Search over 10 crystals of space group Cm that contain phosphorus for a volume per atom of 21.556 Å³, to within 0.600 Å³. Calculations: r2SCAN in VASP, one crystal at a time. The table gives the mean atomic mass of every candidate, already known before the search.

| candidate | mean atomic mass (u) |
|---|---|
| Al2Ga3InP6 | 47.0 |
| Nb2AsP | 72.9 |
| GaInAsP | 72.6 |
| Ga3InAs2P2 | 67.0 |
| Ga6PN5 | 43.3 |
| GaIn5As5P | 87.5 |
| Al3GaPN3 | 28.0 |
| Al3InAsP3 | 45.5 |
| In5As4P | 90.5 |
| AlGa2BP4 | 37.6 |

Earlier results for crystals of space group Cm that contain phosphorus show that those with a higher mean atomic mass mostly have a larger volume per atom. Used this to choose the next candidate. The first crystal calculated is GaIn5As5P, giving 26.970 Å³. Going to a lower mean atomic mass because the value is too high: GaInAsP, mean atomic mass 72.6 u, result 24.150 Å³. Result above target. Next candidate Ga3InAs2P2, whose mean atomic mass of 67.0 u is lower. It gives 22.779 Å³. Since the last result is too high, tried Al2Ga3InP6 (a lower mean atomic mass, 47.0 u) and got 21.165 Å³. This crystal meets the target of 21.556 Å³. Search ended after four runs.